## Crystals that contain tin: finding a match for a target band gap

The question is which of 11 crystals that contain tin reaches a band gap of 3.2 eV, give or take 0.1 eV. Each candidate gets its own HSE06@PBE calculation in GPAW. The atomic positions and cells were relaxed with r2SCAN first. We already have the mean atomic mass for every candidate, listed below.

```
candidate,structure,mean atomic mass (u)
CsKSnH6O6,R3,26
Sn2OF5,C2/m,44
HfSn3O8,P2,55
GeSn2N4,P2_1/m,52
RbSn2Sb3O12,R-3,49
Si2Ge3SnN8,Pm,36
Si2GeSnO8,C2,31
Ba3Ta2SnO9,P6_3/mmc,69
SiGeSn2O8,P2,39
SiGeSnTe6,Cc,109
SiGe2Sn3N8,Pm,46
```

Earlier results for crystals that contain tin show that those with a higher mean atomic mass mostly have a smaller band gap. We can use that to guide the choice. Our first calculation is for RbSn2Sb3O12, and it gives 3.5 eV. Too high. Next is HfSn3O8, whose mean atomic mass is higher at 55 u, and it gives 4.1 eV. So HfSn3O8 took us further from the target, even though mean atomic mass said otherwise. Mean atomic mass is only a rough guide, and the search continues. Since the result is above the target, we pick Ba3Ta2SnO9 with its higher mean atomic mass of 69 u. That gives 3.2 eV. That matches the target of 3.2 eV within the tolerance, so this crystal is the one we wanted.